The task is to set the thickness of a film with (11-20) faces so that the minimum direct gap of MgZnCdO3 (P3m1) is 1.449 eV, give or take 0.020 eV. We use PBE calculations in Quantum ESPRESSO. Only the following settings are possible for the runs: 5, 6.7, 8.4 and 10.1 Å.

The first run is at 10.1 Å. It gives 1.179 eV. The search started at one end of the range, and the result was too low. That leaves only the settings on one side. I chose 8.4 Å for the next run. The result was 1.279 eV. The last change was in the right direction. It was not enough, so we go on to 5 Å. This gives 1.576 eV. The target falls between the runs at 5 Å and 8.4 Å. The next run is at 6.7 Å, in between. It gives 1.438 eV. This is within the tolerance, and the search is finished.